Calculations with PBEsol in VASP 6.6.1 are run on one candidate at a time to find which of 13 films that contain tin has an ionisation energy of 6.0 eV, within 0.1 eV. Earlier calculations supply the mean nearest-neighbour distance of the candidates, and the table below gathers these values.

| candidate | crystal structure | film | mean nearest-neighbour distance (Å) |
|---|---|---|---|
| Cd2SnO4(010) | Pbam | 10.0 Å | 2.104 |
| TiSnS4(110) | Imma | 7.5 Å | 2.382 |
| Al2CdSnSb4(010) | Cm | 4.5 Å | 2.668 |
| Hf3Sn3Te2S10(110) | – | 8 Å, Te at the surface | 2.476 |
| SnPbSeS(11-20) | R3m | 4.2 Å | 2.667 |
| SnPbTeS(11-20) | R3m | 8.6 Å | 2.748 |
| MgSnPbSe3(11-20) | P3m1 | 6.2 Å | 2.665 |
| Sr2HfSnO6(100) | I4/m | 5.7 Å | 2.078 |
| Zn2GeSn2O8(100) | C2/m | 15.6 Å | 1.943 |
| BaAg2SnS4(010) | I222 | 7.1 Å | 2.479 |
| Mg2ZnSnO4(110) | I4mm | 10.9 Å | 2.021 |
| SnPb3Te2Se2(100) | C2/m | 14.4 Å | 2.966 |
| ZnSi2SnO6(001) | C2/c | 7.7 Å | 1.700 |

Earlier results for films that contain tin show that those with a larger mean nearest-neighbour distance mostly have a lower ionisation energy, and this guided the choice of candidates.

1. Calculating ZnSi2SnO6(001) first yields an ionisation energy of 6.4 eV.
2. The result is too high. A crystal with a larger mean nearest-neighbour distance is chosen next, namely Zn2GeSn2O8(100), with 1.943 Å, and the calculation gives 7.3 eV.
3. With Zn2GeSn2O8(100), the result moved the wrong way despite the rule of thumb, so other factors besides the mean nearest-neighbour distance play a part. The search is continued. To bring the value down, the search turns to BaAg2SnS4(010), which has a larger mean nearest-neighbour distance of 2.479 Å. Its result is 5.6 eV.
4. The last two results, joined by a straight line, point to a mean nearest-neighbour distance of about 2.353 Å. Since TiSnS4(110) comes nearest among those left, with 2.382 Å, it is calculated next and gives 6.1 eV.

With this the search ended, since this crystal meets the target of 6.0 eV, after four runs in total.